Among 11 films that contain phosphorus, we look for an electron affinity of 3.737 eV. A deviation of up to 0.050 eV is accepted. Candidates are calculated one by one with HSE06@PBE, using GPAW. The structures used here come from an earlier relaxation with r2SCAN. We already know the band gap of every candidate from earlier calculations. Here they are.

```
candidate       crystal structure    film  band gap (eV)
Ga5As4P(100)                 Imm2   7.9 Å           1.70
GaIn2P3(010)                 Imm2   6.1 Å           1.26
Ga5P4N(100)                  Imm2   7.4 Å           2.35
MgGeP2(110)                 I-42d   6.1 Å           1.27
In4AsP3(010)                   Cm   6.3 Å           1.81
AlGa3As3P(010)                 Cm   4.0 Å           2.44
AlInAsP(11-20)               P3m1   6.2 Å           1.81
AlGa4P5(100)                 Imm2   5.8 Å           1.15
AlIn2P3(010)                   Cc   3.5 Å           2.92
Al2AsP(110)                Pmn2_1  13.6 Å           2.33
Mg3P2(111)                  Pn-3m  13.8 Å           2.06
```

Among films that contain phosphorus, earlier results link band gap and electron affinity: those with a larger band gap mostly have a smaller electron affinity. This helps us pick. We start with AlGa4P5(100). The result is 4.798 eV. Since the result is too high, we choose a crystal with a larger band gap. This is Mg3P2(111), at 2.06 eV. Its result is 2.563 eV. A straight line through the last two results puts the target at a band gap of about 1.58 eV. Of the remaining candidates, Ga5As4P(100) comes nearest (1.70 eV). It gives 3.711 eV. This crystal meets the target of 3.737 eV. The search ends after three runs.